The question is at which strain along [0001] under uniaxial stress the volume per atom of WS2 (R3m) reaches 16.715 Å³, within 0.010 Å³, and LDA calculations in SIESTA 5.4.2 are used to find it. Only -1.5, -1, -0.5 and 0 % are available as settings for the runs.

Starting at 0 %, the calculation yields 16.936 Å³. Because stretching a crystal usually gives it more volume, a result that is too high points toward -0.5 %. Running that setting gives 16.858 Å³. Drawing a straight line through the two most recent points puts the target near -1.42 %, so the next run is at -1.5 %, the closest setting available, and it yields 16.711 Å³. That is within the tolerance of the target, so the search stops here.